Target: a formation energy of 0.033 eV/atom for ReW3 (Pm-3n), within 0.001 eV/atom. Calculations with PBEsol in VASP 6.6.1 search over share of W replaced by Mo. Available settings for runs: 0, 33.3, 83.3 and 100 %, and none in between.

A first calculation at 83.3 % yields 0.008 eV/atom. The value falls short of the target, and the right direction is not yet clear. At 0 %, the result is 0.034 eV/atom.

That is close enough to 0.033 eV/atom, within tolerance, so no further run is made. Interpolating between runs puts exactly 0.033 eV/atom at about 3.2 %.